# Screening films that contain germanium for a target surface energy

Which of 11 films that contain germanium has a surface energy of 0.539 J/m², within 0.050 J/m²? I calculate the surface energy with LDA in SIESTA 5.4.2, one candidate at a time.

From earlier calculations I already have the mean nearest-neighbour distance for every candidate:

```json
[
  {"candidate": "CrGeTe2(001)", "crystal structure": "Pnnm", "film": "4.0 Å", "mean nearest-neighbour distance (Å)": 2.71},
  {"candidate": "Cu2GeSe3(010)", "crystal structure": "Imm2", "film": "17.8 Å", "mean nearest-neighbour distance (Å)": 2.35},
  {"candidate": "NiPtGe2(010)", "crystal structure": "P2_1/m", "film": "7.2 Å", "mean nearest-neighbour distance (Å)": 2.36},
  {"candidate": "AuGe2(311)", "crystal structure": "fluorite", "film": "5.6 Å", "mean nearest-neighbour distance (Å)": 2.53},
  {"candidate": "GeSnO4(100)", "crystal structure": "Cmmm", "film": "9.8 Å", "mean nearest-neighbour distance (Å)": 1.91},
  {"candidate": "MgGeO3(001)", "crystal structure": "Pnma", "film": "7.4 Å", "mean nearest-neighbour distance (Å)": 1.90},
  {"candidate": "GeSb2Te4(10-11)", "crystal structure": "R-3m", "film": "3.7 Å", "mean nearest-neighbour distance (Å)": 2.89},
  {"candidate": "BeGeAs2(11-20)", "crystal structure": "R3m", "film": "3.8 Å", "mean nearest-neighbour distance (Å)": 2.24},
  {"candidate": "Co2SiGe(001)", "crystal structure": "P2_1", "film": "9.0 Å", "mean nearest-neighbour distance (Å)": 2.26},
  {"candidate": "CaSiGe(11-20)", "crystal structure": "R3m", "film": "5.8 Å", "mean nearest-neighbour distance (Å)": 2.60},
  {"candidate": "MgGeAs2(110)", "crystal structure": "I-42d", "film": "10.6 Å", "mean nearest-neighbour distance (Å)": 2.45}
]
```

Earlier results for films that contain germanium show that those with a larger mean nearest-neighbour distance mostly have a smaller value of surface energy. I use this to choose the next candidate.

I start with BeGeAs2(11-20), which gives 0.847 J/m². That is too high, so I take a crystal with a larger mean nearest-neighbour distance next: NiPtGe2(010), whose mean nearest-neighbour distance is 2.36 Å. It gives 1.814 J/m². The result for NiPtGe2(010) moved away from the target, against the rule of thumb, so the mean nearest-neighbour distance is not all that counts. I continue the search. Since the value is too high, I chose GeSb2Te4(10-11), with a mean nearest-neighbour distance of 2.89 Å, which is larger. The result is 0.569 J/m². So the answer is GeSb2Te4(10-11), with 0.569 J/m², reached after three runs.